We search 12 sheets that contain sulfur for one with a minimum direct gap of 1.192 eV, within 0.030 eV. Each candidate is calculated in turn with PBE+D3(BJ) in the unnamed plane-wave code.

Earlier calculations give the mean nearest-neighbour distance for every candidate, as listed here.

```
candidate                           form  mean nearest-neighbour distance (Å)
Sb4Te2SeS3                      2 layers                                2.780
GaInTeS     turned 180°, S over a hollow                                2.601
PtS2                            4 layers                                2.393
CaBiS2F                     single layer                                2.505
TiSn3SeS7                   single layer                                2.501
Ga2SeS                          4 layers                                2.393
GeSn2Se5S                   single layer                                2.599
SiSeS                           2 layers                                2.373
Hf2Se3S                     single layer                                2.618
ZrHfS4                          3 layers                                2.544
W4MoS10                         2 layers                                2.406
HfSn2SeS5                   single layer                                2.569
```

For sheets that contain sulfur, earlier results suggest that as the mean nearest-neighbour distance rises, the minimum direct gap tends to fall. That helps in choosing which candidate to try. First we calculate GaInTeS and obtain 1.016 eV. The result is below the target. Next is HfSn2SeS5, with a smaller mean nearest-neighbour distance of 2.569 Å, which gives 1.018 eV. This is too low, so we go to a crystal with a smaller mean nearest-neighbour distance: CaBiS2F, whose mean nearest-neighbour distance is 2.505 Å. It gives 0.783 eV. This goes against the rule of thumb, since CaBiS2F moved away from the target. The mean nearest-neighbour distance is clearly not the only factor, and the search goes on. Since the value is too low, we move to SiSeS, which has a smaller mean nearest-neighbour distance (2.373 Å). The result is 1.206 eV. The search ends here, since this crystal is the one sought.